**Searching crystals that contain tungsten for a wanted mean nearest-neighbour distance**

The question is which of 10 crystals that contain tungsten has a mean nearest-neighbour distance of 1.89 Å, within 0.02 Å. It is answered by calculating the mean nearest-neighbour distance of the candidates one by one, with WC in SIESTA. Before the search is started, the mean atomic mass is known for every candidate, as shown below.

```
candidate	mean atomic mass (u)
MnWO4 (P2/c)	50.46
TiAlWC (P6_3mc)	67.67
HfWO5 (Pmm2)	63.19
WO2 (rutile)	71.95
Na2TiWO6 (P4/mmm)	37.37
WMoO6 (Amm2)	46.97
WMoN (P2/m)	97.93
HfWO5 (Pmma)	63.19
WMoN2 (P3m1)	76.95
AlNi2W (Heusler)	82.05
```

From earlier results it is known that, for crystals that contain tungsten, the mean nearest-neighbour distance is mostly larger when the mean atomic mass is higher. This rule, which is limited to crystals that contain tungsten, is followed here.

The calculation is first made for WMoO6, giving 1.81 Å.

A higher mean atomic mass should bring the value up, so MnWO4 is chosen, with 50.46 u. Its result is 1.90 Å.

This crystal is therefore the one that was looked for, and the search is complete.